Calculations with PBEsol, run in GPAW, can tell us at which strain along [010] under uniaxial stress the volume per atom of TiSi2 (Fddd) comes to 13.803 Å³, within a tolerance of 0.020 Å³. Only the following settings can be computed: -1, 0, +1 and +2 %.

Starting at 0 %, the calculation returns 13.848 Å³.

With the current result too high, physics offers a clear hint: stretching a crystal usually gives it more volume. Following that hint, the search moves to -1 %, which gives 13.728 Å³.

Two adjacent settings, -1 % and 0 %, produce results on opposite sides of 13.803 Å³, but both are too far from it to count. The search therefore finds no suitable setting. The closest result belongs to 0 %, at 13.848 Å³, and linear interpolation between the two puts the target near -0.4 %.